### Locating a target value of shear modulus among crystals of space group Pmmm

Which of 8 crystals of space group Pmmm has a shear modulus of 81.54 GPa within 4.00 GPa? To answer this, candidates were calculated one after another using PBEsol as implemented in VASP 6.6.1. The mean nearest-neighbour distance of each candidate, as known from earlier calculations, is listed in the table below.

```
candidate  mean nearest-neighbour distance (Å)
Sn4TeSe2S                                 2.94
Ge4TeSe2S                                 2.75
PdIr                                      2.69
TaNbW2                                    2.77
AlCuAgPt                                  2.64
Zn2PdPt                                   2.64
Pb4TeSe2S                                 3.02
TaCoIrRu                                  2.66
```

Among crystals of space group Pmmm, a larger mean nearest-neighbour distance has in earlier results mostly gone with a lower shear modulus. The selection of candidates was guided accordingly.

Starting with PdIr, the calculated shear modulus is 131.44 GPa. As the result exceeds the target, we turned to TaNbW2, whose mean nearest-neighbour distance is larger (2.77 Å). The calculated value is 81.97 GPa. This crystal is therefore the one sought, and the search ends here.